The task is to find the biaxial strain in the (0001) plane at which HfTiS4 (P-3m1) has a maximum zone-centre phonon frequency without LO shift of 341 cm⁻¹, to within 2 cm⁻¹. The maximum zone-centre phonon frequency without LO shift is calculated with PBE+D3(BJ) in VASP 6.6.1. The available settings are -2, -1, 0, +1 and +2 %, and no other values can be run.

A first run is made at 0 %, and it gives 358 cm⁻¹.

Too high so far. To learn which way the value moves, we make a second run at +2 %, which gives 340 cm⁻¹. No more runs are needed, since this result is within the tolerance of the target.